**Reaching a target in-plane stress in ZnO (rock salt) through the biaxial strain in the (001) plane**

Runs with PBE in SIESTA were used to locate the biaxial strain in the (001) plane at which the in-plane stress of ZnO (rock salt) equals 1.2 GPa to within 0.2 GPa. Calculations can only be done at -1, -0.5, +0.5 and +1 %.

The first run, at +1 %, gives 2.0 GPa. So far the value is too high. The next setting follows from the fact that more stretching needs more tensile stress, which points to +0.5 %. Its result is 1.1 GPa. This is close enough to 1.2 GPa, and the search ends after two runs. Between the calculated points, 1.2 GPa would be hit at about +0.556 %.